Screening crystals of space group R3 that contain oxygen for a target minimum direct gap

The question is which of 12 crystals of space group R3 that contain oxygen has a minimum direct gap of 4.5 eV, within 0.1 eV. The minimum direct gap is calculated for one candidate at a time, with MS2 in GPAW. All structures had already been relaxed with PBEsol. This is a different method from the one used for the values. For every candidate, the mean atomic mass is known beforehand. The following table gives it.

\begin{tabular}{lr}
\hline
candidate & mean atomic mass (u) \\
\hline
Al3InO6 & 29.18 \\
ScInO3 & 41.55 \\
ScAlGa2O6 & 30.74 \\
AlGa2InO6 & 37.72 \\
Lu2AlGaO6 & 54.26 \\
Sc2AlGaO6 & 28.26 \\
LuAl3O6 & 35.19 \\
LiTa2AgO6 & 57.27 \\
ZnCdSn2O6 & 51.12 \\
GaIn3O6 & 51.02 \\
Al3GaO6 & 24.67 \\
LuAlGa2O6 & 43.74 \\
\hline
\end{tabular}

Within crystals of space group R3 that contain oxygen, crystals with a higher mean atomic mass mostly show a smaller minimum direct gap. This comes from earlier results. It guides which candidate we try.

The first candidate is ZnCdSn2O6. Its minimum direct gap comes out at 1.5 eV. This result is too low. A crystal with a lower mean atomic mass is tried next. That is Sc2AlGaO6, with a mean atomic mass of 28.26 u. It gives 5.1 eV. The last two results define a straight line. That line reaches the target at a mean atomic mass of about 32.07 u. Of the candidates left, ScAlGa2O6 is nearest (30.74 u). It yields 4.5 eV. The value meets the target of 4.5 eV. The search ends with this crystal.